The pressure giving Ni3Ge (Cu3Au type) a product of resistivity and mean free path of 23.11 ×10⁻¹⁶ Ω m² (within 0.05 ×10⁻¹⁶ Ω m²) is sought. Each run uses r2SCAN in the unnamed code. Runs are available only at 0, 4, 8 and 12 GPa.

First run at 0 GPa gives 23.80 ×10⁻¹⁶ Ω m².

Result of the first run is above the target. That run already sat at the limit of the range, so the search can only move one way. 8 GPa gives 23.13 ×10⁻¹⁶ Ω m². At 8 GPa: 23.13 ×10⁻¹⁶ Ω m². Meets 23.11 ×10⁻¹⁶ Ω m². Search closed after two runs.